# Finding a crystal with a given formation energy among crystals of three elements

We want to find, among 12 crystals of three elements, one with a formation energy of 0.19 eV/atom, give or take 0.04 eV/atom. Candidates are calculated one after another with PBE in Quantum ESPRESSO.

For every candidate, the mean atomic mass is known in advance and is listed below.

| candidate | structure | mean atomic mass (u) |
|---|---|---|
| InAg3O2 | R-3m | 78.40 |
| TiVSi4 | Amm2 | 35.19 |
| ZrSi5N8 | R-3m | 24.55 |
| Si10GeSn | Cm | 39.35 |
| CdNi2Pb | P-6m2 | 109.25 |
| Al2SbAs | P3m1 | 62.66 |
| NbCrC2 | P-6m2 | 42.23 |
| InCo2Ni | I4/mmm | 72.84 |
| Ta4NiRu | I422 | 147.26 |
| NiCu2Ag | P4/mmm | 73.41 |
| Ga5InN6 | P3m1 | 45.62 |
| Ti3CN2 | P-3m1 | 30.60 |

Previous results for crystals of three elements point to a trend: a higher mean atomic mass mostly comes with a higher formation energy. The search follows this trend.

1. For NbCrC2, the first candidate, the calculated formation energy is -0.04 eV/atom.
2. The value falls short of the target, which points to a higher mean atomic mass. The next candidate is InCo2Ni, with 72.84 u, giving 0.17 eV/atom.

This crystal is the one sought, which ends the search after two runs.